### Finding a crystal with a chosen mean nearest-neighbour distance among crystals that contain tin

Using PBEsol in VASP 6.6.1, we work through 11 crystals that contain tin, one at a time, in search of a mean nearest-neighbour distance of 2.9843 Å within 0.0300 Å.

Each candidate comes with a known mean atomic mass, collected in the table below.

| candidate | structure | mean atomic mass (u) |
|---|---|---|
| In2Sn2IBrO6 | Fmmm | 64.2 |
| Si2GeSnO8 | Cmmm | 31.3 |
| HfTiSn2O6 | P4/mmm | 56.0 |
| Mg2ZrSnO6 | I4/m | 35.5 |
| Sr4ZrHfSn2O12 | I4/m | 52.5 |
| Ba2ZrSnO6 | P4/mmm | 58.1 |
| CdSn2Pb3Se6 | Cmmm | 120.4 |
| SnPb2C3 | Imm2 | 94.9 |
| ZnSn2Pb2Te5 | P4mm | 135.5 |
| ZnSnS2 | R-3m | 62.1 |
| Ge3SnSe2S6 | P1 | 57.2 |

Earlier results for crystals that contain tin show that those with a higher mean atomic mass mostly have a larger mean nearest-neighbour distance. This guides the choice of candidates. For the first candidate, Sr4ZrHfSn2O12, the calculation yields 2.1687 Å. Since the result is too low, the next candidate has a higher mean atomic mass. We choose CdSn2Pb3Se6 (120.4 u) and obtain 2.9051 Å. A linear estimate from the last two results places the target near a mean atomic mass of 127.7 u. The nearest remaining candidate is ZnSn2Pb2Te5 (135.5 u), which yields 3.0043 Å. The value lies within the tolerance, so this is the crystal in question and no further candidates need checking.